The aim is to set the strain along [100] under uniaxial stress so that MgAgN (Pnma) reaches a mean nearest-neighbour distance of 2.244 Å, to within 0.001 Å. Calculations with PET-MAD-S 1.6 in UPET are used for this. We can only run the calculations at -1.6, -0.8, 0, +0.8 and +1.6 %.

To begin, we take 0 %. This yields 2.232 Å. The result so far is too low. Physics gives a guide here: stretching a crystal usually moves its atoms apart. Following it, we choose +0.8 % and obtain 2.238 Å. From the last two runs, a linear estimate gives roughly +1.60 %. The closest setting we can use is +1.6 %. There the value is 2.244 Å. The target is met, so the search finishes.

The runs above are summarised in the table that follows, in the order in which they were made.

| strain (%) | mean nearest-neighbour distance (Å) |
|---|---|
| 0 | 2.232 |
| 0.8 | 2.238 |
| 1.6 | 2.244 |